The aim is to find the pressure at which Co6WMo (P-6m2) has a mean nearest-neighbour distance of 2.4616 Å to within 0.0010 Å, using PBEsol in VASP 6.6.1. Only 0, 2.5, 5 and 10 GPa can be used as settings for the runs.

A first calculation at 2.5 GPa yields 2.4541 Å. At this stage the value is too low. Given that pressure usually brings the atoms closer together, the next setting is 0 GPa, at 2.4614 Å. That meets the tolerance, and the search finishes after two runs.